### Screening crystals of space group Amm2 that contain arsenic for a target estimated Vickers hardness

This memo covers a search through 10 crystals of space group Amm2 that contain arsenic for an estimated Vickers hardness of 12 GPa, with a tolerance of 1 GPa. I run PBEsol calculations in VASP on one candidate at a time. For each candidate, the bulk modulus is known from earlier calculations:

```
candidate,bulk modulus (GPa)
Al2Ga2AsP3,81.9
Al3InAs3P,70.9
Al4Sb3As,57.1
B4AsP3,161.8
In4As3P,58.1
Al4As3P,75.8
Ga4As3P,73.3
Ga4AsP3,81.2
AlB3As4,110.7
Al4AsP3,83.1
```

My choice follows a trend from earlier results for crystals of space group Amm2 that contain arsenic: a higher bulk modulus mostly means a higher estimated Vickers hardness.

1. The first calculation, for Al4AsP3, gives an estimated Vickers hardness of 7 GPa.
2. Below the target, so next comes AlB3As4, whose bulk modulus is higher at 110.7 GPa. It gives 12 GPa.

This crystal meets the criterion, so I stopped after two runs.